The density of states near the Fermi level of YAuPb (half-Heusler) should come to 0.47 states/eV per atom, within 0.01 states/eV per atom. The question is which thickness of a film with (110) faces achieves this, and revPBE calculations in Quantum ESPRESSO 7.5 settle it. Before these calculations, the structures had already been relaxed with PBEsol. The calculations could be run only at 7.1, 9.5, 11.9 and 14.3 Å.

At 11.9 Å, the first calculation yields 0.44 states/eV per atom.

This falls short of the target. With only one run, the right direction is unknown. A second run at 9.5 Å gives 0.47 states/eV per atom.

This result is close enough to the target of 0.47 states/eV per atom. The search is over after two runs.